Take 8 crystals that contain mercury. We're looking for a density of 7.7 g/cm³, to within 0.1 g/cm³. We compute one candidate at a time, with PBE+D3(BJ) in CP2K 2026.2.

The table lists the mean atomic mass for each candidate. We have those numbers already.

```
candidate,structure,mean atomic mass (u)
ZnHgTeSe,P3m1,118.14
HgZnTe2,R3m,130.29
CdHgS2,P-4m2,94.28
HgSO4,F-43m,49.44
HgS2,Pa-3,88.24
HgTe,zinc blende,164.09
Hg6Te3SeS2,P31m,144.12
Ag2HgGe,F-43m,122.24
```

Earlier results on crystals that contain mercury tell us something. Mean atomic masses and densities mostly rise together there. A higher mean atomic mass points to a higher density. That guides the search.

The first run is HgS2, and it gives 6.6 g/cm³.

That's below the target. We go for a higher mean atomic mass: ZnHgTeSe, with 118.14 u. Result: 6.8 g/cm³.

The value is too low, so we move to a higher mean atomic mass. We take HgZnTe2 (130.29 u) and get 6.8 g/cm³.

Too low. So next we want a higher mean atomic mass. That's Hg6Te3SeS2, at 144.12 u. It gives 7.6 g/cm³.

So the answer is Hg6Te3SeS2, with 7.6 g/cm³. We needed four runs to get there.